Which of these 13 crystals of space group I4/mcm that contain oxygen has a band gap of 0.61 eV, within 0.10 eV? We find out by running PBEsol in GPAW on one candidate at a time. Here is the formation energy for each candidate, taken from earlier calculations.

| candidate | formation energy (eV/atom) |
|---|---|
| SrTiO3 | -3.2367 |
| MgSnO3 | -1.8382 |
| CaMnO3 | -2.3311 |
| BaZrO3 | -3.3823 |
| MgTiO3 | -2.7826 |
| K3SeO4F | -1.7275 |
| YAlO3 | -3.3678 |
| SrZrO3 | -3.3827 |
| SrMnO3 | -2.3215 |
| CaZrO3 | -3.3305 |
| MnCdO3 | -1.3715 |
| SrHfO3 | -3.4091 |
| SrTaNO2 | -2.4393 |

We lean on a trend from earlier results. In crystals of space group I4/mcm that contain oxygen, the ones with a higher formation energy mostly show a smaller band gap, and that tells us where to look. The first candidate is SrMnO3, which gives 0.49 eV. Since we're below the target, we try CaMnO3, with its lower formation energy of -2.3311 eV/atom. It gives 0.54 eV. That is the one we want, so we stop the search after two runs.